We search 16 crystals of three elements for one with an electronic permittivity of 4.26 to within 0.20, running r2SCAN calculations in the unnamed code one candidate at a time.

The table below lists the band gap for every candidate, taken from earlier calculations.

\begin{tabular}{lrr}
\hline
candidate & structure & band gap (eV) \\
\hline
BaSrO4 & Cmmm & 3.073 \\
TiPtSn & half-Heusler & 0.979 \\
Si2SnN4 & Pm & 2.603 \\
ZnCd3S4 & I-42m & 1.731 \\
Pb2SO5 & C2/m & 3.610 \\
Ca3PbF8 & Pm-3m & 5.500 \\
Si3SnO8 & C2 & 4.269 \\
Si4SnC5 & I-4 & 1.975 \\
Ca4ClF7 & Pm & 6.635 \\
CsTlO & C2/m & 1.792 \\
LiAlS2 & I-42d & 4.027 \\
PaYO4 & I4\_1/amd & 3.219 \\
AlHO2 & Pmn2\_1 & 6.865 \\
CaTiO3 & R3c & 3.223 \\
HfCdO3 & R-3 & 3.577 \\
AgBF4 & Cmcm & 3.675 \\
\hline
\end{tabular}

We let earlier results for crystals of three elements guide the choice. In those, the ones with a larger band gap mostly have a lower electronic permittivity.

1. The search begins with Si4SnC5, which gives 7.19.
2. With the result above the target, the next choice is CaTiO3, which has a larger band gap of 3.223 eV. Its result is 5.23.
3. The last two results, joined by a straight line, call for a band gap of about 3.841 eV. We take AgBF4, the nearest remaining match at 3.675 eV, and get 2.10.
4. The value falls short, so we look for a smaller band gap. HfCdO3 has 3.577 eV and gives 4.29.

That matches the target of 4.26, so this is the crystal we were looking for, found after four runs.